The task is to find the biaxial strain in the (0001) plane at which Zn2GeSnO6 (R3) has an in-plane stress of 7.21 GPa. A deviation of 0.80 GPa is allowed. Each run uses PET-OMAD-S in UPET. Settings in between cannot be run. The allowed settings are -2, -1, +1 and +2 %.

We begin with +1 %. This gives 3.74 GPa. So far the result is too low. Since more stretching needs more tensile stress, we move to +2 %. The result is 7.33 GPa. This value is close enough to the target. No further runs are needed. To hit exactly 7.21 GPa, the setting would be about +1.97 %. This follows from interpolation between the runs.